The search covers 11 crystals that contain nitrogen and seeks an effective hole mass of 0.900 mₑ, within 0.040 mₑ, using PBEsol in CP2K 2026.2 for one candidate after another. For each candidate, the minimum direct gap is already known from earlier calculations:

```
candidate,structure,minimum direct gap (eV)
YTlGe2N4,I-4,0.833
ScInN2,R3m,1.310
Zr3N4,I-43d,0.741
ScGaIn2N4,R-3m,1.227
ScAl2GaN4,P4mm,0.678
Si5PbN8,Pm,1.946
Zr2SN2,P6_3/mmc,1.551
LiPN2,I-42d,4.572
Sc4InN5,I4/m,1.442
AlGaIn2N4,Cm,0.510
TaSN,C2/m,1.150
```

Earlier results for crystals that contain nitrogen show that those with a larger minimum direct gap mostly have a larger effective hole mass. This guides the choice of candidates.

LiPN2 comes first and gives 1.204 mₑ. The result exceeds the target. The search moves to a smaller minimum direct gap and takes Si5PbN8 (1.946 eV), which gives 1.981 mₑ. With Si5PbN8, the result drifts away from the target, so the rule based on the minimum direct gap does not hold here. Since the value lies above the target, the search picks AlGaIn2N4, whose minimum direct gap of 0.510 eV is smaller. It gives 0.218 mₑ. The last two results, joined by a straight line, point to a minimum direct gap of about 1.066 eV. TaSN (1.150 eV) lies nearest and gives 1.035 mₑ. The value is too high, so YTlGe2N4, with a smaller minimum direct gap of 0.833 eV, comes next and gives 0.929 mₑ. With this match, the search concludes after five runs.